Target effective electron mass search in crystals that contain boron

Using VASP with r2SCAN, candidates from 11 crystals that contain boron are calculated one by one until one has an effective electron mass of 0.475 mₑ within 0.020 mₑ.

From earlier calculations, each candidate has a known band gap:

| candidate | structure | band gap (eV) |
|---|---|---|
| InBN2 | P-4m2 | 1.12 |
| Ba2HgB2O6 | R-3m | 2.15 |
| B4SbP3 | I-42m | 1.17 |
| B8SbAsP6 | Amm2 | 1.22 |
| GaBO3 | R-3c | 4.99 |
| InBO3 | R-3c | 3.57 |
| VBO4 | I-4 | 3.27 |
| GaPbBO4 | Pnma | 3.64 |
| GaB3N4 | P-43m | 4.21 |
| LuBO3 | R-3c | 5.72 |
| AlGaInBP4 | Pm | 0.91 |

For crystals that contain boron, a larger band gap has mostly gone with a larger effective electron mass in earlier results. The choice is guided by that.

For GaBO3, the first candidate, the effective electron mass is 0.567 mₑ. Too high. Turning to a smaller band gap, the next candidate is GaB3N4 (4.21 eV), which gives 0.485 mₑ. With a result matching 0.475 mₑ, this crystal is the one looked for. It took two runs.